### Which of the crystals of three elements has the transverse speed of sound we want?

Among 14 crystals of three elements, which one has a transverse speed of sound of 2.1 km/s, within 0.1 km/s? I find out with PET-MAD-S 1.6+D3(BJ) calculations in UPET, one crystal at a time.

The mean atomic mass of each candidate is already known and listed below.

| candidate | mean atomic mass (u) |
|---|---|
| Sc2InN3 (P-3m1) | 41.1 |
| ZnCd2Te3 (C2) | 112.2 |
| Ge2SnN4 (P2_1/m) | 45.7 |
| VAgO3 (Fd-3m) | 41.4 |
| SiGe5N8 (F-43m) | 35.9 |
| Y3In5N8 (Cmm2) | 59.6 |
| AgPO3 (Fd-3m) | 37.4 |
| Ba3SrF8 (Pm-3m) | 54.3 |
| B2PN (Pmc2_1) | 16.7 |
| NaLiSe (P4/nmm) | 36.3 |
| Al6As5P (P3m1) | 47.3 |
| PbTiO3 (P4mm) | 60.6 |
| Ga3InSb4 (P3m1) | 101.4 |
| MgZnSe2 (P-6m2) | 61.9 |

I choose the candidates using a trend from earlier results: among crystals of three elements, the transverse speed of sound is mostly lower where the mean atomic mass is higher. My first calculation is for NaLiSe, which gives 2.6 km/s. Too high. The next candidate should have a higher mean atomic mass, so I pick Ge2SnN4 (45.7 u), which gives 3.2 km/s. The result for Ge2SnN4 moved away from the target, against the rule of thumb, so mean atomic mass is not all that counts. I continue the search. I need a lower value, so I go to a crystal with a higher mean atomic mass. For MgZnSe2, with 61.9 u, I get 2.1 km/s. This is the crystal I was after, which ends the search.